Which pressure gives the wanted lattice parameter c for TiSnPb2O6 (P4/mmm)

For TiSnPb2O6 (P4/mmm), I need the pressure that brings the lattice parameter c to 7.860 Å, within 0.010 Å. The runs use PET-OMat-S in UPET. Only 0, 5, 10 and 15 GPa can be computed, so I stay with those.

I begin with 0 GPa and get 8.061 Å. Current result: too high. Because pressure usually shortens the lattice parameters, the next setting is 5 GPa. It gives 7.986 Å. Drawing a straight line through the last two results, I expect the target at about 13.4 GPa. At 15 GPa, the nearest setting, the result is 7.860 Å. That meets the target of 7.860 Å, and I end the search.